Target: an effective hole mass of 0.41 mₑ, within 0.04 mₑ, among 11 crystals of three elements. Candidates are calculated sequentially with PW91 in SIESTA 5.4.2. All structures were first relaxed with PBEsol and then used unchanged in the calculations.

The candidates and their minimum direct gap, as found in earlier calculations, are as follows.

| candidate | minimum direct gap (eV) |
|---|---|
| Ca3AsN (Pnma) | 0.909 |
| Si3GeC4 (Cm) | 2.806 |
| Si4SnC5 (R3m) | 2.676 |
| Al5GaP6 (P3m1) | 2.015 |
| SiGe3O8 (P2/m) | 1.877 |
| Ag3SbS3 (R3c) | 1.057 |
| ScAlN2 (R-3m) | 2.571 |
| Zr3SnO8 (R-3) | 3.545 |
| Si4GeC5 (R3m) | 3.438 |
| Mg3AsN (Pnma) | 1.531 |
| ZrSO (P2_13) | 3.030 |

The choice of candidate is guided by earlier results for crystals of three elements: in these, the minimum direct gap and effective hole mass mostly rise together, so a larger minimum direct gap points to a larger effective hole mass.

We begin with Si4GeC5, which gives 0.60 mₑ. The result lies above the target. We therefore move to a smaller minimum direct gap and try ZrSO (3.030 eV), which gives 0.63 mₑ. This goes against expectation: ZrSO brings the value further from the target, so factors other than the minimum direct gap play a part. The search proceeds. Since the value is too high, Si3GeC4 is tried next because of its smaller minimum direct gap of 2.806 eV. Its result is 0.64 mₑ. Against the rule of thumb, Si3GeC4 takes the value further from the target. Clearly the minimum direct gap is not all that matters, and the search goes on. Since the value is too high, ScAlN2 is tried next because of its smaller minimum direct gap of 2.571 eV. Its result is 0.48 mₑ. As the value exceeds the target, a crystal with a smaller minimum direct gap is chosen next. This is Al5GaP6, at 2.015 eV, and the result is 0.40 mₑ. This is the crystal the search was looking for, so it ends here.